Which of these 13 crystals that contain boron has a volume per atom of 23.58 Å³, within 0.40 Å³? We find out by calculating one candidate after another with PBE in VASP. The table lists the known mean atomic mass of each candidate.

| candidate | mean atomic mass (u) |
|---|---|
| RhB3 (P6/mmm) | 33.84 |
| BeBCl2 (P-3m1) | 22.68 |
| ZnB2P (P4/nmm) | 29.49 |
| B2Se (P6_3/mmc) | 33.53 |
| Pr2B (P6_3/mmc) | 97.54 |
| AlBO2 (Cc) | 17.45 |
| B5P (P4mm) | 14.17 |
| Mg3TiB4 (Im-3m) | 20.50 |
| B2N (Pn-3m) | 11.88 |
| NaB3 (Cu3Au type) | 13.86 |
| ScB2N3 (P-3m1) | 18.10 |
| Cr3RhB (Pm-3m) | 53.94 |
| Ti4B (P6/mmm) | 40.46 |

Earlier results for crystals that contain boron show that those with a higher mean atomic mass mostly have a larger volume per atom. That guides the choice here. We start with Mg3TiB4, which gives 11.47 Å³. Below target. Next is Pr2B, with a higher mean atomic mass of 97.54 u. Result: 23.40 Å³. This crystal meets the condition, and the search ends here.